For Rh (fcc), the thickness of a film with (001) faces is varied until the mean nearest-neighbour distance reaches 2.6504 Å within 0.0010 Å. Each run is a PBEsol calculation in GPAW. Results are available for 5.7, 9.4, 13.2 and 17 Å, and nowhere in between.

First, at 17 Å: 2.6540 Å.
With the first run at an extreme setting and a result above the target, there is no room to go further out. The search continues with 9.4 Å and obtains 2.6330 Å.
The runs at 9.4 Å and 17 Å enclose the target. At 13.2 Å, between them, the result is 2.6498 Å.
That result is close enough to 2.6504 Å, and the search stops after three runs.